**Minimum optical phonon frequency of Si5Ge (Imm2) as a function of pressure**

Sought: the pressure that gives Si5Ge (Imm2) a minimum optical phonon frequency of 104.4 cm⁻¹ ± 0.8 cm⁻¹. Method: PBEsol. Program: GPAW. Calculations are available only at 0, 2, 4, 6 and 8 GPa.

An initial calculation at 0 GPa gives 111.8 cm⁻¹.

Run 1 was placed at a boundary setting and returned a value above the target. All remaining candidates lie on one side of it. The next run, at 2 GPa, returned 108.3 cm⁻¹.

A straight line through the last two results puts the target near 4.2 GPa. At 4 GPa, the nearest setting available, the value is 104.5 cm⁻¹.

This is within the tolerance of the target, and the search ends.